Task: among 10 crystals that contain aluminium, find one with a maximum zone-centre phonon frequency without LO shift of 774.4 cm⁻¹ ± 10.0 cm⁻¹. Each candidate is calculated separately with PBE in the unnamed plane-wave code. Table: bulk modulus of each candidate, from earlier calculations.

| candidate | structure | bulk modulus (GPa) |
|---|---|---|
| Al3GaS6 | R3 | 92.91 |
| Al3GaO6 | Cm | 176.70 |
| Al2CoCu | P4/mmm | 142.05 |
| AlInCu2O4 | P-3m1 | 138.27 |
| Al4SbAsP2 | Amm2 | 67.86 |
| AlW3C2 | P6_3/mmc | 239.49 |
| Al2Ga3SbAs4 | Imm2 | 59.11 |
| Lu2AlGaO6 | R3 | 143.85 |
| Al5Sb2As2P | Cm | 61.22 |
| Sc2AlN3 | R3 | 142.85 |

Earlier results for crystals that contain aluminium show that those with a higher bulk modulus mostly have a higher maximum zone-centre phonon frequency without LO shift. This guides the choice of candidates.

The first candidate is Al2Ga3SbAs4, with a maximum zone-centre phonon frequency without LO shift of 360.2 cm⁻¹. Too low, so next comes a crystal with a higher bulk modulus: Al3GaO6, at 176.70 GPa. It gives 781.4 cm⁻¹. This crystal matches the target value 774.4 cm⁻¹, so the search stops after two runs.